Out of 8 crystals of three elements, which one comes to a minimum direct gap of 1.72 eV, within 0.06 eV? We check the candidates one after another with revPBE in Quantum ESPRESSO. The crystal structures were relaxed beforehand with PBEsol, a different method from the one used for these values.

The table below gives the mean atomic mass, which is known for all candidates:

| candidate | structure | mean atomic mass (u) |
|---|---|---|
| GaAlP2 | P3m1 | 40 |
| AgBiO2 | C2/m | 87 |
| Sc2InN3 | Immm | 41 |
| ZnCdO2 | Pmc2_1 | 52 |
| Pb2TeSe | R-3m | 155 |
| AlIn2P3 | Imm2 | 58 |
| ZnCo2S4 | spinel | 44 |
| Al4AsP3 | R3m | 34 |

Among crystals of three elements, a higher mean atomic mass has mostly gone together with a smaller minimum direct gap in earlier results. That helps decide which candidate to try. ZnCdO2 goes first, and its minimum direct gap comes out at 0.19 eV. That is too low, so the next pick has a lower mean atomic mass: Al4AsP3, at 34 u. It gives 2.31 eV. The last two results, joined by a straight line, reach the target at a mean atomic mass of about 39 u. Among the remaining crystals, GaAlP2 is nearest with 40 u, giving 1.72 eV. That settles it: this crystal is the one we were after.